At which strain along [100] under uniaxial stress does the uniaxial stress of InAlN2 (Cm) come to −3.3 GPa? The answer is found by calculations with LDA in VASP 6.6.1. A deviation of up to 0.7 GPa is accepted. The available settings are limited to -3, -1.5, +1.5 and +3 %.

A first calculation is made at −3 %. It returns −6.6 GPa. The value so far is too low. Since more stretching needs more tensile stress, the next setting is taken from the side this points to. That setting is −1.5 %. It gives −3.3 GPa. The result matches the target of −3.3 GPa within the tolerance. No further runs are needed.